The aim is to find the biaxial strain in the (001) plane at which the volume per atom of Ge2Sn2Se3S (Pm) reaches 27.276 Å³, within 0.080 Å³. This is determined with rVV10 calculations in the unnamed code. Runs are available at -1.5, 0, +1.5 and +3 % and at no intermediate or further settings.

At -1.5 %, the first calculation gives 25.650 Å³. The result so far is too low. Since stretching a crystal usually gives it more volume, the next run used 0 %, which gave 26.233 Å³. From the last two runs, a linear estimate gives roughly +2.7 %. The next run is therefore at +3 %, the nearest possible setting, and gives 27.306 Å³. This meets the target within the tolerance. The search stops here, with three runs made in total.

The runs described above are listed in the following table in order of execution.

| strain (%) | volume per atom (Å³) |
|---|---|
| -1.5 | 25.650 |
| 0 | 26.233 |
| 3 | 27.306 |